Question: which strain along [010] under uniaxial stress gives Mo4Se7S (Cm) a transverse strain of −0.37 %, within 0.04 %? It is answered by runs with PET-OMat-S+D3(BJ) in UPET. Only the following settings are available: -1.6, -0.8, +0.8 and +1.6 %.

The first run, at −0.8 %, gives 0.18 %. The value so far is too high. Since a crystal that is stretched in one direction usually shrinks across it, the next setting is +0.8 %, which gives −0.19 %. A straight line through the last two runs reaches the target at about +1.58 %. The nearest available setting is +1.6 %, which gives −0.37 %. Since this lies within the tolerance of the target value, no further runs are needed.